One by one, 8 crystals of space group Immm are calculated with LDA in VASP 6.6.1, with the goal of finding a volume per atom of 13.70 Å³ within 0.40 Å³. The table below lists the mean atomic mass of each candidate, which is already known.

```
candidate  mean atomic mass (u)
LuC2                         66
Y2AlSi2                      52
LiC                           9
TiSi2                        35
NbPd2                       102
GaSb                         96
Hf                          178
Cu                           64
```

Within crystals of space group Immm, earlier results link a higher mean atomic mass to a larger volume per atom in most cases, which offers a guide for the search. We begin with Y2AlSi2, for which the calculation gives 19.38 Å³. Since the value is too high, we move to a crystal with a lower mean atomic mass, namely LiC at 9 u. Its result is 10.72 Å³. From a linear estimate based on the last two results, the target should lie at a mean atomic mass near 24 u. The nearest remaining candidate, TiSi2 at 35 u, gives 13.54 Å³. Since this result falls within the tolerance, this is the crystal that was sought, found after three runs.